I have 15 crystals of space group Cmcm to choose from, and I want one with a mean nearest-neighbour distance of 2.41 Å within 0.04 Å. I compute the mean nearest-neighbour distance for one candidate at a time, with PBE+D3(BJ) in VASP 6.6.1. The mean atomic mass of each candidate is already known and is listed below.

| candidate | mean atomic mass (u) |
|---|---|
| HfTe5 | 136.1 |
| AuO2 | 76.3 |
| MgGe2O5 | 31.2 |
| CuBiSCl2 | 75.1 |
| NaPBr4 | 62.3 |
| SnPbO3 | 74.8 |
| NaGaBr4 | 68.7 |
| Nb2O5 | 38.0 |
| NaNbSe2O7 | 35.1 |
| CuO2 | 31.8 |
| CuSe | 71.3 |
| AgO2 | 46.6 |
| GaAgBr4 | 82.9 |
| Ta2NiS5 | 72.6 |
| CeTe3 | 130.7 |

To choose the next candidate, I relied on earlier results for crystals of space group Cmcm: in these, a higher mean atomic mass mostly comes with a larger mean nearest-neighbour distance.

Starting with MgGe2O5, I get 1.89 Å for the mean nearest-neighbour distance. The value is too low. So the next pick is SnPbO3, whose mean atomic mass is higher, at 74.8 u. It gives 2.18 Å. The value is below the target. I therefore chose GaAgBr4, with its higher mean atomic mass of 82.9 u, and got 2.43 Å. This crystal is the one that matches the target of 2.41 Å, so the search is complete.